Goal: find which of 11 crystals that contain scandium has a volume per atom of 18.82 Å³, within 0.90 Å³. We calculate the volume per atom one candidate at a time with PBE in VASP.

The table below gives the mean atomic mass, known in advance, for each candidate.

```
candidate	structure	mean atomic mass (u)
ScAlSb2	R3m	78.9
Sc2AlGaN4	P-1	30.3
Sc2GaIn2Sb5	Imm2	99.8
Sc7Hf4Co4	Fm-3m	84.3
Sc2AlN3	C2/m	26.5
YSc2In3N6	Cm	50.6
YScAl2Ga2N6	Pmm2	34.3
Sc3InO6	R3	34.6
RbScSiO4	P6_3	31.8
LuSc6AlN8	Pmm2	36.5
Sc2Mn12P7	P-6	46.0
```

Earlier results for crystals that contain scandium show that those with a higher mean atomic mass mostly have a larger volume per atom. This guides the choice of candidates.

The calculation for YSc2In3N6, our first pick, gives 12.84 Å³.

That is too low, so we move to a crystal with a higher mean atomic mass: Sc7Hf4Co4, at 84.3 u. It gives 18.99 Å³.

This crystal fits 18.82 Å³, so the search closes after two runs.